We determine the share of Cu replaced by Ag at which the Young's modulus of TaCu3Te2S2 (Cmm2) reaches 36.7 GPa to within 1.0 GPa, using PET-OMat-S calculations performed with UPET. Runs could be performed exclusively at 0, 33.3, 66.7 and 100 %, and no intermediate settings were considered.

The search starts at 33.3 % and returns 45.5 GPa. This value is too high, and since a single run does not indicate the direction of change, a second run is made at 100 %. It gives 28.6 GPa.

A linear estimate from the last two runs gives about 68 %. The nearest setting that can be used is 66.7 %, yielding 37.0 GPa. This falls within the tolerance, and the search is accordingly concluded.